We sought the biaxial strain in the (001) plane at which the mean nearest-neighbour distance of SnPb4Te3S2 (C2/m) reaches 3.0394 Å, within 0.0004 Å, using PET-OMat-S calculations in UPET. Runs can be carried out only at -1, -0.5, 0, +0.5 and +1 %, with no intermediate settings.

We began at −1 %, which yields 3.0333 Å. So far the value is too low. It is known that stretching a crystal usually moves its atoms apart, and the search therefore continues with −0.5 %, for which we obtain 3.0367 Å.

From a straight line through the last two points, the target should lie at roughly −0.10 %. The run at 0 %, the nearest setting available, yields 3.0393 Å. The value is within the tolerance, which ends the search.